We look for a density of 3.86 g/cm³, within 0.10 g/cm³, among 16 crystals of space group R3m that contain phosphorus. Each candidate is calculated separately. The method is PET-MAD-S 1.6, the program UPET. Each candidate's mean atomic mass is known in advance. It is listed below.

```
candidate	mean atomic mass (u)
AlGa3AsP3	50.50
Al5Sb2As2P	55.92
Ga4InAs3P2	68.04
Al3In2As2P3	55.34
NaPTeSe	65.13
GaTlAsP	95.00
K4HgAsP	66.13
Al2B3P5	24.13
Sc2Hf3PC4	70.44
Al2In3As2P3	64.12
Ga4InAsP4	59.25
AlGa4P5	46.07
In7AsP6	76.04
ZnSiSbP	61.55
LiPTe2	73.28
Al7AsP6	32.12
```

Among crystals of space group R3m that contain phosphorus, a higher mean atomic mass mostly goes with a higher density. Earlier results show this. It guides our choice. We begin with ZnSiSbP and obtain 4.38 g/cm³. The value is above the target. Next comes Al3In2As2P3, whose mean atomic mass is lower at 55.34 u. The result is 3.91 g/cm³. This is the crystal we want. It took two runs to find it.